I want to know at which share of Al replaced by Ga the mean nearest-neighbour distance of AlAgS2 (P3m1) comes to 2.413 Å, within 0.002 Å. To find out, I run r2SCAN calculations in VASP. I can only run the calculation at the following settings: 0, 33.3, 66.7 and 100 %.

A run at 0 % comes first, and it yields 2.409 Å. At the extreme setting I started from, the result was too low. With just one direction left open, 33.3 % is next, and it gives 2.413 Å. That meets the target: at 33.3 % the value is 2.413 Å.